Sought: a crystal among 8 crystals of two elements with a Fermi velocity of 9.04 ×10⁵ m/s, to within 0.20 ×10⁵ m/s. Calculations use sX-LDA in VASP, one candidate after another. Before these calculations, all structures had been relaxed with r2SCAN.

Each candidate comes with a known mean atomic mass:

```
candidate             mean atomic mass (u)
AlAs (NiAs type)                     50.95
HgSe (rock salt)                    139.78
PtW (Pmma)                          189.46
IrW (P4/mmm)                        188.03
HfIr (P4/mmm)                       185.36
InAg3 (Cu3Au type)                  109.61
Al2Pt (antifluorite)                 83.01
RhW (P4/mmm)                        143.38
```

Earlier results for crystals of two elements link mean atomic mass and Fermi velocity: where the mean atomic mass is higher, the Fermi velocity is mostly lower. This rule guides the search. The search starts with InAg3, which gives 14.14 ×10⁵ m/s. That is too high, so a crystal with a higher mean atomic mass comes next: PtW, with 189.46 u. It gives 5.49 ×10⁵ m/s. The last two results, joined by a straight line, suggest a mean atomic mass of about 156.69 u. Among the remaining crystals, RhW at 143.38 u is closest. It gives 9.17 ×10⁵ m/s. This crystal meets the target within the tolerance, which ends the search.